# Ba2ZrTiO6 (P4/mmm): choosing the biaxial strain in the (110) plane to reach a given density

Calculations with SevenNet at the SevenNet-0+D3(BJ) level were used to find the biaxial strain in the (110) plane for which the density of Ba2ZrTiO6 (P4/mmm) lies within 0.020 g/cm³ of 6.287 g/cm³. I could run the calculations only at the following settings: -3, -1.5, 0, +1.5 and +3 %.

The starting point was 0 %, where the value came out as 6.047 g/cm³. The last result was too low, and because stretching a crystal usually lowers its density, the following run used -1.5 %. It returned 6.168 g/cm³. A linear estimate from the last two results puts the target near -3.0 %. I used the closest available setting, -3 %, which gave 6.289 g/cm³. The result meets the target of 6.287 g/cm³ within the tolerance, which ended the search after three runs.

All of the calculations discussed above are summarised in the following table in order of execution.

```
strain (%)  density (g/cm³)
0                     6.047
-1.5                  6.168
-3                    6.289
```